A target band gap among crystals that contain phosphorus

We look for a crystal among 15 crystals that contain phosphorus whose band gap is 2.701 eV, to within 0.040 eV. Candidates are calculated one by one with PBE0@PBE in GPAW. The structures used here are not relaxed with the same method. They were relaxed earlier with r2SCAN. The mean atomic mass of each candidate is already known and is listed below.

```
candidate        structure  mean atomic mass (u)
Al4As3P                 Cm                 45.46
AlInP2               P-4m2                 50.94
Al2Ga2SbAs2P          Fmm2                 62.00
CaP2C                 R-3m                 28.51
AlIn2P3               P3m1                 58.26
AlGa2In3As2P4           Cm                 65.39
AlGa2In3P6              Cm                 58.06
InP            zinc blende                 72.90
In2AsP              Pmc2_1                 83.88
AlIn2AsP2               Cm                 65.58
Ga2AsP               P-4m2                 61.34
AlGa2As2P               Cm                 57.87
GaP               wurtzite                 50.35
Ba2TlPCl2            P-6m2                 96.82
Al5InAs5P               Cm                 54.61
```

For crystals that contain phosphorus, earlier results suggest that a higher mean atomic mass usually comes with a smaller band gap, and the search follows this.

1. Starting with Al4As3P, we obtain 3.043 eV.
2. Since the result exceeds the target, the next choice is AlGa2In3P6, whose mean atomic mass of 58.06 u is higher. It yields 2.323 eV.
3. From a linear estimate based on the last two results, the target should lie at a mean atomic mass of roughly 51.45 u. We take AlInP2, whose mean atomic mass of 50.94 u is nearest, and get 2.902 eV.
4. The last two results, joined by a straight line, suggest a mean atomic mass of about 53.41 u. Among those left, Al5InAs5P (54.61 u) is closest. The result is 2.752 eV.
5. The value is too high, which points to a higher mean atomic mass. The next choice, AlGa2As2P at 57.87 u, yields 2.703 eV.

This is the crystal we were looking for, and the search ends here.